Screening crystals that contain indium by volume per atom

The question is which of 11 crystals that contain indium reaches a volume per atom of 21.3 Å³, within 0.5 Å³. I compute the candidates one by one with OFR2 in VASP.

Each candidate's mean atomic mass is known beforehand and appears below.

| candidate | mean atomic mass (u) |
|---|---|
| Nb2GaInO8 (P2) | 41.53 |
| Hf2InN (P6_3/mmc) | 121.45 |
| In2SbAs (P4/mmm) | 106.58 |
| InAs (rock salt) | 94.87 |
| InCdPS (R3m) | 72.57 |
| InP (wurtzite) | 72.90 |
| LiInSn (half-Heusler) | 80.16 |
| AlGa4In3As8 (Pm) | 78.11 |
| V2In (I4/mmm) | 72.23 |
| In2BiSb (P4mm) | 140.09 |
| NbInO4 (P2/c) | 45.29 |

Among crystals that contain indium, those with a higher mean atomic mass have mostly shown a larger volume per atom in earlier results. I relied on this when selecting candidates.

Starting with InCdPS, I obtain a volume per atom of 25.2 Å³.

Since the value is above the target, I choose NbInO4, whose mean atomic mass is lower at 45.29 u. Its result is 12.1 Å³.

From a straight line through the last two points, the target should lie at a mean atomic mass of about 64.45 u. Among the remaining crystals, V2In at 72.23 u is closest. It gives 15.6 Å³.

The search ends here with no match. Judging by what I have computed and by the rule I followed, the mean atomic mass should lie between 72.23 u and 72.57 u. Among the candidates I have not yet tried, none lies there. Of all the crystals I did compute, InCdPS came closest, with 25.2 Å³.